This search covers 9 crystals of space group P4/mmm that contain platinum and looks for a shear modulus of 66.8 GPa within 2.0 GPa, using SevenNet-l3i5 as implemented in SevenNet for one candidate after another.

The table below lists the formation energy of each candidate, taken from earlier calculations.

| candidate | formation energy (eV/atom) |
|---|---|
| Fe8Co7Pt | -0.09 |
| FeNi6Pt | -0.09 |
| Ti4Co5Pt | -0.39 |
| Fe3Pt2 | -0.22 |
| Y2ZnPt | -0.83 |
| Ni5Pd2Pt | 0.00 |
| Zr2CuPt | -0.54 |
| Mn2ZnPt | -0.22 |
| NiPtRu2 | 0.11 |

A useful guide for crystals of space group P4/mmm that contain platinum: in earlier results, a higher formation energy mostly came with a higher shear modulus. We choose candidates with this in mind.

1. We begin with Fe8Co7Pt and obtain 52.0 GPa.
2. Too low. The next candidate is NiPtRu2, with a higher formation energy of 0.11 eV/atom, and it gives 69.0 GPa.
3. From the two latest results, a straight line gives a formation energy of roughly 0.08 eV/atom. Among those left, Ni5Pd2Pt is nearest with 0.00 eV/atom, and its result is 62.0 GPa.

This search ended without a match. Going by the results so far and the rule that guided the search, the crystal we want should have a formation energy between 0.00 eV/atom and 0.11 eV/atom, but none of the candidates we have not yet tried falls in that range. The closest we came was NiPtRu2, at 69.0 GPa.